For Cu3Pd2 (P4/mmm) we seek the shear strain between [110] and [001] that brings its mean nearest-neighbour distance to 2.5345 Å, allowing a tolerance of 0.0020 Å. The calculations are run with PET-MAD-S 1.6 in UPET. It should be borne in mind that the computations are limited to 0, +1.12, +2.25 and +3.38 %.

The first run, at 0 %, gives 2.5471 Å. The opening run, at an extreme setting, gave too high a value. That leaves settings on a single side. Next is +2.25 %, with a result of 2.5203 Å. Drawing a straight line through the two most recent results, we expect the target near +1.1 %. We therefore run at +1.12 %, the closest setting to hand, and obtain 2.5338 Å. This lies within the tolerance, so we are finished after three runs.

All of the calculations discussed so far are summarised below, in the order in which they were made.

| strain (%) | mean nearest-neighbour distance (Å) |
|---|---|
| 0 | 2.5471 |
| 2.25 | 2.5203 |
| 1.12 | 2.5338 |